We look for an electron affinity of 1.196 eV, to within 0.200 eV, among 11 films that contain caesium, calculating the candidates one by one with LDA in GPAW.

The table below gives the band gap for each candidate, as obtained in earlier calculations.

| candidate | crystal structure | film | band gap (eV) |
|---|---|---|---|
| Cs2ZrF6(10-10) | P-3m1 | 5.4 Å | 6.642 |
| CsLiGeCl6(111) | – | 11 Å, Li at the surface | 1.738 |
| Cs2GeCl6(111) | Fm-3m | 22.8 Å | 1.937 |
| Cs2SnCl6(111) | Fm-3m | 5.8 Å | 2.815 |
| CsAgGeCl6(111) | – | 11 Å, Ag at the surface | 1.385 |
| CsSc3Au2Te6(110) | C2/m | 4.0 Å | 0.767 |
| CsCl(110) | – | 8 Å, Cs at the surface | 4.418 |
| CsPbBr3(100) | I4/mcm | 4.0 Å | 1.693 |
| CsICl2(11-20) | R-3m | 6.0 Å | 2.168 |
| Cs2TeCl6(111) | Fm-3m | 5.8 Å | 2.521 |
| CsTl2Cl3(110) | – | 8 Å, Tl at the surface | 2.141 |

To choose the next candidate, we rely on a trend seen in earlier results for films that contain caesium: a larger band gap mostly comes with a smaller electron affinity.

1. The first candidate is Cs2SnCl6(111), and its electron affinity comes out as 4.156 eV.
2. The value is too high. Cs2ZrF6(10-10) has a larger band gap, namely 6.642 eV, so it comes next, giving 0.848 eV.
3. That is too low, so next comes a crystal with a smaller band gap: CsCl(110), whose band gap is 4.418 eV. It gives 1.217 eV.

So this is the crystal in question, and no further candidates need to be checked.